Finding the biaxial strain in the (100) plane that gives VMnB4 (Pmmm) the in-plane stress we want

The question here is simple: which biaxial strain in the (100) plane gives VMnB4 (Pmmm) an in-plane stress of 7.316 GPa, to within 1.000 GPa? We answer it step by step with PBE calculations in GPAW 26.7.0. Runs are possible at -2.4, -1.2, +1.2 and +2.4 %, and at no other settings in between or beyond these.

Starting at -2.4 %, we obtain -16.315 GPa. So far the value is too low. Since more stretching needs more tensile stress, the next setting to try is +1.2 %, which gives 6.920 GPa. The result is close enough to the target value of 7.316 GPa, so no further runs are needed.